At which share of Au replaced by Li does the volume per atom of MgAu (CsCl type) come to 20.33 Å³, within 0.10 Å³? We answer this with MACE-MPA-0 calculations in MACE. Only the following settings can be computed: 0, 33.3, 66.7 and 100 %.

The first run is at 0 %. It gives 17.99 Å³. An extreme setting was tried first. The value there is too low. Only one direction is left open. Setting 66.7 % is run next. It yields 18.18 Å³. The step helped, but not enough. We continue to 100 %. This gives 20.31 Å³. The target of 20.33 Å³ is met within the tolerance. The search stops here.